Using GPAW 26.7.0 and PBE, we search for the biaxial strain in the (110) plane at which ZrHfTiSiO8 (I-4m2) reaches a band gap of 3.69 eV within 0.01 eV. Calculations are available only at the following settings: -1, 0, +1 and +2 %.

Starting at +1 %, the calculation yields 3.62 eV. Because the result is too low and one run gives no direction, we add a run at 0 %, which yields 3.69 eV. That value lies close enough to the target of 3.69 eV, and the search stops after two runs.